### Finding the shear strain between [001] and [110] that gives Si (diamond) its desired minimum direct gap

The aim here is to find the shear strain between [001] and [110] at which Si (diamond) attains a minimum direct gap of 2.53 eV, to within 0.03 eV. The answer comes from calculations with LDA, run in FLEUR. Relaxation of the crystal structures preceded these calculations and was carried out with r2SCAN. Within this study, a crystal can be computed at 0, +1.5, +3 and +4.5 % only.

A first calculation at +3 % yields 2.16 eV.

The value falls short of the target. Since one point alone gives no direction, a further run follows at +1.5 %, yielding 2.36 eV.

A linear estimate from the two most recent results points to roughly +0.2 %. The closest setting that can be used is 0 %, and it yields 2.52 eV.

The value is acceptably close to 2.53 eV, and no further runs are required.